Problem: at which share of Lu replaced by Al does the volume per atom of LuYO3 (P3m1) reach 12.6 Å³, within 0.1 Å³? We answer this with calculations using PBE in GPAW. Only the settings 0, 33.3, 66.7 and 100 % are available for the calculations.

We begin at 66.7 %. The result is 12.9 Å³. That is too high. A single point does not show the trend. A run at 0 % gives 13.4 Å³.

That step was in the wrong direction. We turn around and run at 100 %. It yields 12.6 Å³. That is close enough to 12.6 Å³. No further run is needed.

Here are all the runs in a single table. The rows follow the sequence of the work.

```
share replaced (%)  volume per atom (Å³)
66.7                                12.9
0                                   13.4
100                                 12.6
```